Task: find the biaxial strain in the (001) plane at which the volume per atom of YZn (CsCl type) reaches 23.43 Å³, within 0.04 Å³. Each run calculates the volume per atom with SevenNet-0 in SevenNet. Runs are possible only at -2, -1, 0, +1 and +2 %.

At 0 %, the first calculation gives 22.97 Å³. With the value too low, the search moves toward +1 % because stretching a crystal usually gives it more volume. That run gives 23.19 Å³. From a straight line through the last two results, the target lies near +2.1 %. At +2 %, the closest available setting, the result is 23.41 Å³. With this result inside the tolerance, the search for 23.43 Å³ is complete.